The task is to pick from 14 crystals of space group R-3m that contain sulfur the one whose density comes within 0.2 g/cm³ of 5.4 g/cm³. Calculations with LDA in SIESTA are run for one candidate at a time. The mean atomic mass is already known for every candidate and is listed in the table below.

```
candidate	mean atomic mass (u)
NaBiS2	74.0
CdPbS2	95.9
GeSnS2	63.9
TaS2	81.7
SnS2	60.9
NaCrS2	34.8
NaYS2	44.0
AlSiS	29.0
RbYS2	59.6
HgPb3S4	118.8
NiAuS2	79.9
MgZnS2	38.5
Bi2S3	102.8
ZnPbS2	84.2
```

Among crystals of space group R-3m that contain sulfur, earlier results show that a higher mean atomic mass mostly goes with a higher density. This trend helps us decide which candidate to try next.

The search opens with NiAuS2, whose density is 8.2 g/cm³. The value lies above the target, so the next candidate should have a lower mean atomic mass. We take NaYS2, with 44.0 u, and obtain 3.4 g/cm³. A linear estimate from the last two points places the target at a mean atomic mass of roughly 59.0 u. We therefore take RbYS2 (59.6 u), the nearest of those left, and obtain 3.9 g/cm³. That falls short, so we pick a candidate with a higher mean atomic mass, namely NaBiS2 (74.0 u), which yields 5.4 g/cm³. We have therefore found the crystal we were looking for, after four runs in total.